### Selecting one of the crystals that contain barium by volume per atom

Using VASP 6.6.1 with PBE, the volume per atom is calculated for candidates from 16 crystals that contain barium, one at a time, until one reaches 22.8 Å³ within 1.0 Å³. Each candidate's mean atomic mass is known beforehand and is given in the table below.

| candidate | mean atomic mass (u) |
|---|---|
| BaZrO2 (R-3m) | 65 |
| Ba2W3 (Pm-3m) | 165 |
| BaHgI4 (P-6) | 141 |
| Ba2AlO (P4/mmm) | 79 |
| BaZn2As2 (I4/mmm) | 84 |
| BaHgI4 (P-6m2) | 141 |
| BaBi2O3 (P6/mmm) | 101 |
| Ba2Nb (antifluorite) | 123 |
| BaCd3Se4 (Fmmm) | 99 |
| Ba3Os (Cu3Au type) | 151 |
| Ba3Bi2 (P-3m1) | 166 |
| Ba3C (Cu3Au type) | 106 |
| BaWF3 (cubic perovskite) | 76 |
| BaSi12 (P-31m) | 36 |
| Ba3O2 (P4/mbm) | 89 |
| BaNb (WC type) | 115 |

Among crystals that contain barium, a higher mean atomic mass has mostly gone with a larger volume per atom in earlier results. This trend is used to choose which candidate to try.

1. A first calculation, for Ba2W3, returns 28.9 Å³.
2. The result lies above the target. The next choice, Ba3Os, has a lower mean atomic mass of 151 u and gives 35.2 Å³.
3. The result for Ba3Os moved away from the target, against the rule of thumb, so the mean atomic mass is evidently not the only factor. The search continues. Since the result is above the target, Ba2Nb is chosen next for its lower mean atomic mass of 123 u. Its result is 44.7 Å³.
4. Contrary to expectation, Ba2Nb takes the value further from the target, which shows that the mean atomic mass does not determine everything. The search goes on. Since the result is above the target, BaZrO2 is chosen next for its lower mean atomic mass of 65 u. Its result is 22.9 Å³.

That matches the target of 22.8 Å³ to within tolerance, so this crystal is the one sought, found after four runs.